**Identifying a crystal with a prescribed band gap among crystals of three elements**

We searched among 10 crystals of three elements for one with a band gap of 2.695 eV, within 0.200 eV, calculating the band gap with mBJ in VASP 6.6.1 for one candidate at a time. Prior to these calculations, the crystal structures were relaxed with PBEsol.

The mean atomic mass of each candidate is already known and is listed in the following table.

```
candidate,mean atomic mass (u)
Ge5SnN8 (Pm),42
LiInS2 (P3m1),46
ZrTiO4 (R-3m),34
LiVF3 (R-3),23
LiAu7O4 (C2/m),121
TaAlO4 (P2_1),45
In3Ag5Se4 (Cm),100
Al2GaF9 (P4/mmm),25
Zn2HgTe3 (P3m1),119
Na2MgSn (P6_3/mmc),47
```

Earlier results for crystals of three elements link a higher mean atomic mass to a smaller band gap in most cases, and this tendency served as a guide in choosing among them.

1. The first candidate, Zn2HgTe3, gives a band gap of 1.215 eV.
2. The value falls short of the target, and we therefore selected In3Ag5Se4, whose mean atomic mass of 100 u is lower. Its calculation gives 0.000 eV.
3. Contrary to the rule of thumb, the result for In3Ag5Se4 moved away from the target, indicating that the mean atomic mass is not the sole factor, and the search continued with the remaining candidates. As the value lies below the target, the search continued with Na2MgSn, which has a lower mean atomic mass of 47 u and gives 0.435 eV.
4. As the value lies below the target, the search continued with LiVF3, which has a lower mean atomic mass of 23 u and gives 4.871 eV.
5. A straight line through the last two results puts the target at a mean atomic mass of about 35 u. Of the candidates left, ZrTiO4 comes nearest, with 34 u. It gives 2.833 eV.

The crystal thus meets the target of 2.695 eV within the tolerance and is the one the search was aimed at.